Here the goal is a change in volume per atom of 5.5 %, to within 0.2 %, among 12 chlorine-doped crystals. I did the calculations one by one with r2SCAN in the unnamed code.

Here is the distance to the site's neighbours for each candidate, taken from earlier calculations:

```json
[
  {"candidate": "ZnCu2GeS4", "crystal structure": "Pmn2_1", "defect": "Cl-doped, cell of 32 atoms", "mean distance to neighbours (Å)": 2.53},
  {"candidate": "ZrO2", "crystal structure": "I4_1/amd", "defect": "Cl-doped, cell of 30 atoms", "mean distance to neighbours (Å)": 2.54},
  {"candidate": "Hf5Te4", "crystal structure": "I4/m", "defect": "Cl-doped, cell of 27 atoms", "mean distance to neighbours (Å)": 2.81},
  {"candidate": "GaAgSe2", "crystal structure": "I-42d", "defect": "Cl-doped, cell of 32 atoms", "mean distance to neighbours (Å)": 2.74},
  {"candidate": "Hf3CN2", "crystal structure": "Immm", "defect": "Cl-doped, cell of 30 atoms", "mean distance to neighbours (Å)": 2.53},
  {"candidate": "ZrB2", "crystal structure": "P6/mmm", "defect": "Cl-doped, cell of 24 atoms", "mean distance to neighbours (Å)": 2.62},
  {"candidate": "CdCuAgSnSe4", "crystal structure": "I-4", "defect": "Cl-doped, cell of 40 atoms", "mean distance to neighbours (Å)": 2.73},
  {"candidate": "TaWO4", "crystal structure": "P-42_1m", "defect": "Cl-doped, cell of 24 atoms", "mean distance to neighbours (Å)": 2.41},
  {"candidate": "Li2GeO3", "crystal structure": "Cmc2_1", "defect": "Cl-doped, cell of 36 atoms", "mean distance to neighbours (Å)": 2.31},
  {"candidate": "WMoN2", "crystal structure": "P3m1", "defect": "Cl-doped, cell of 32 atoms", "mean distance to neighbours (Å)": 2.34},
  {"candidate": "Zn2GaAgSe4", "crystal structure": "I-42m", "defect": "Cl-doped, cell of 32 atoms", "mean distance to neighbours (Å)": 2.66},
  {"candidate": "Cd3Hg3Te4Se2", "crystal structure": "Cm", "defect": "Cl-doped, cell of 24 atoms", "mean distance to neighbours (Å)": 3.02}
]
```

In earlier results for chlorine-doped crystals, the ones with a larger distance to the site's neighbours mostly had a smaller change in volume per atom, which is what I used here.

For Cl-doped Zn2GaAgSe4, my first candidate, the change in volume per atom is 1.2 %. To bring the value up, Cl-doped Li2GeO3 is chosen for its smaller distance to the site's neighbours (2.31 Å). Result: 5.5 %. That matches 5.5 %, so this is the crystal I was after, found in two runs.